We searched 10 crystals that contain zirconium for one with a basal-plane phonon-limited resistivity at 300 K of 20.20 μΩ cm, within 0.70 μΩ cm, computing the basal-plane phonon-limited resistivity at 300 K of each candidate in turn with PBEsol in the unnamed code.

Earlier calculations give the Drude plasma energy of each candidate, listed below.

<table>
<tr><th>candidate</th><th>structure</th><th>Drude plasma energy (eV)</th></tr>
<tr><td>ZrTaC2</td><td>R-3m</td><td>6.058</td></tr>
<tr><td>ZrTaGe2</td><td>P4/mmm</td><td>4.333</td></tr>
<tr><td>ZrGa3</td><td>I4/mmm</td><td>5.104</td></tr>
<tr><td>ZrHfTiN3</td><td>I4mm</td><td>7.010</td></tr>
<tr><td>ZrRu2Si2</td><td>I4/mmm</td><td>4.963</td></tr>
<tr><td>ZrNi2Si2</td><td>I4/mmm</td><td>5.247</td></tr>
<tr><td>Zr2Si</td><td>I4/mcm</td><td>3.520</td></tr>
<tr><td>ZrHfSiB</td><td>P4/mmm</td><td>5.446</td></tr>
<tr><td>ZrTaN2</td><td>P-6m2</td><td>4.503</td></tr>
<tr><td>ZrTiC2</td><td>R-3m</td><td>3.383</td></tr>
</table>

Earlier results for crystals that contain zirconium show that those with a higher Drude plasma energy mostly have a lower basal-plane phonon-limited resistivity at 300 K, which guides the choice among these candidates.

Starting with Zr2Si, we obtain 29.43 μΩ cm. This is too high, so we turned to a crystal with a higher Drude plasma energy: ZrTaGe2, whose Drude plasma energy is 4.333 eV, gives 54.20 μΩ cm. The outcome for ZrTaGe2 runs against the rule of thumb, showing that the Drude plasma energy does not account for everything. The search continued. Since the result is too high, we chose ZrHfTiN3, whose Drude plasma energy is higher at 7.010 eV, and obtained 20.09 μΩ cm. This lies within the tolerance around the target of 20.20 μΩ cm, so this crystal is the one sought, found after three runs.